For Ca4SiBr4 (P-43m), we search for the share of Br replaced by I that brings the formation energy to −1.19 eV/atom, accepting any result within 0.01 eV/atom. All runs use PET-OMAD-S in UPET. Runs are available at 0, 25, 50, 75 and 100 % and at no other settings.

A first calculation at 50 % returns −1.17 eV/atom.

The value lies above the target. One point does not show the direction of change, so we try 0 % next and get −1.35 eV/atom.

The target is bracketed by the runs at 0 % and 50 %. A run at 25 %, in between, gives −1.23 eV/atom.

We therefore have to stop without a setting that meets the target. The results for 25 % and 50 % bracket the target of −1.19 eV/atom, but both miss the tolerance. 50 % comes closest, giving −1.17 eV/atom. A straight line between the two results crosses the target at about 42 %.